Searching crystals of four elements for a chosen density of states near the Fermi level

This search goes through 12 crystals of four elements to find one with a density of states near the Fermi level of 0.444 states/eV per atom, within 0.010 states/eV per atom. The density of states near the Fermi level is calculated with LDA+SOC in GPAW 26.7.0, one candidate at a time. For the geometry, the structures were taken as relaxed earlier with PBE.

We already know the mean atomic mass of all candidates. It is listed below.

```
candidate     structure  mean atomic mass (u)
TaReMo2P4          Pmm2                  85.4
HfNb2SiC2          P3m1                  69.4
Ba2Hf2Te3Se3      P-6m2                 125.1
Zr2TaNbN4         P-6m2                  64.0
LuZnAlPd          F-43m                  93.4
Cu3Ag2PdSn2          Pm                  93.8
GaInSbAs           P3m1                  95.3
Ga2SbAsP2          Imm2                  66.3
HfV2SiC2           P3m1                  55.4
ScZnAlPd          F-43m                  60.9
Ni2PdPtSi4           Pm                  66.4
TaWMo2P4           Pmm2                  85.1
```

Since earlier results for crystals of four elements show that a higher mean atomic mass mostly comes with a lower density of states near the Fermi level, the mean atomic mass gives us a hint about where to look. First on the list is Ni2PdPtSi4, which gives a density of states near the Fermi level of 0.339 states/eV per atom. This is too low, so a crystal with a lower mean atomic mass is taken next: HfV2SiC2, with 55.4 u. It gives 0.632 states/eV per atom. Using a straight line through the two latest results, the estimate is a mean atomic mass of about 62.5 u. Of the candidates left, Zr2TaNbN4 (64.0 u) is closest, and its result is 0.390 states/eV per atom. A straight line through the last two results puts the target at a mean atomic mass of about 62.1 u. Among the crystals left, ScZnAlPd comes nearest (60.9 u), and it gives 0.441 states/eV per atom. Here we have found the crystal we wanted, after four runs.